### Control of minimum direct gap in KNbO3 (P4mm) by biaxial strain in the (001) plane

At what biaxial strain in the (001) plane does the minimum direct gap of KNbO3 (P4mm) reach 2.31 eV, within 0.01 eV? Calculations with PBE in Quantum ESPRESSO 7.5 are used to answer this. The crystal structures were relaxed beforehand with LDA. The available settings are limited to 0, +0.75, +1.5 and +2.25 %.

The search begins at 0 %, with a result of 2.48 eV. The value from the first run, at the end of the range, is too high. The search therefore continues on the one remaining side with +1.5 %, which yields 2.30 eV. With this result inside the tolerance, the search is complete after two runs.